Aim: to find which of 9 crystals of space group R3m has a band gap of 1.3 eV, within 0.1 eV. The band gap is calculated with LDA in GPAW, one candidate at a time. Structural relaxation preceded these calculations and was done with r2SCAN.

Known mean atomic mass of the candidates:

```
candidate  mean atomic mass (u)
Al2AsP                     40.0
ZrTiCN                     41.3
SrZrPI                     84.2
ZnAlPS                     38.8
In2O3                      55.5
InCdSbS                    95.3
Zn3CdSeS3                  60.5
TiWSiC                     68.0
KGeAsO                     50.7
```

Earlier work on crystals of space group R3m shows that a higher mean atomic mass is mostly found together with a smaller band gap, and this is used to direct the search.

1. The first candidate is ZnAlPS, and its band gap comes out at 1.9 eV.
2. Since the value lies above the target, In2O3 is chosen for its higher mean atomic mass of 55.5 u. Its result is 0.5 eV.
3. Below target. Next: ZrTiCN, lower mean atomic mass (41.3 u). Result: 0.0 eV.
4. Deviation from the rule for ZrTiCN: result further from target. The mean atomic mass is not all that counts. Search continued. Since the value lies below the target, Al2AsP is chosen for its lower mean atomic mass of 40.0 u. Its result is 1.3 eV.

The result matches the target of 1.3 eV, so this crystal is the one looked for, found after four runs.